The goal is to find, among 11 crystals that contain selenium, a crystal whose bulk modulus is 37 GPa to within 1 GPa. The bulk modulus was computed with PET-OMAD-S in UPET 0.3.1, candidate by candidate. The table below lists the mean nearest-neighbour distance of each candidate, as known from earlier calculations.

```
candidate             mean nearest-neighbour distance (Å)
Mg4SnTe4Se (R3m)                                   2.9169
Sb4Te3Se3 (P-1)                                    2.8833
Ge4SeS7 (R3m)                                      2.4177
NaGaSe2 (R-3m)                                     2.7021
Bi3SbTe5Se (Cm)                                    3.0075
ZnCd3SeS3 (Cm)                                     2.4419
Mg4Cd4TeSe3S4 (Imm2)                               2.5187
Cd3Pb9Te6SeS5 (Cm)                                 2.9686
MgCd3SeS3 (R3m)                                    2.4940
Mg4Cd2Te3Se2S (Cm)                                 2.6085
RbAu3Se2 (P-3m1)                                   2.6450
```

Looking at earlier results for crystals that contain selenium, those with a larger mean nearest-neighbour distance tend to have a lower bulk modulus. I used that to pick candidates.

The first candidate is RbAu3Se2, and its bulk modulus comes out at 13 GPa.

That's below the target. Next is Ge4SeS7, whose mean nearest-neighbour distance is smaller at 2.4177 Å, and it gives 56 GPa.

Drawing a straight line through the previous two points, the target should be near a mean nearest-neighbour distance of 2.5181 Å. The nearest remaining candidate is Mg4Cd4TeSe3S4, at 2.5187 Å, which gives 50 GPa.

That's above the target. Next is Mg4Cd2Te3Se2S, whose mean nearest-neighbour distance is larger at 2.6085 Å, and it gives 42 GPa.

After four runs, I have to report that the search came up empty. The results and the search rule both point to a mean nearest-neighbour distance somewhere between 2.6085 Å and 2.6450 Å, and there's no untried candidate in that interval. Mg4Cd2Te3Se2S's value of 42 GPa was the nearest we got.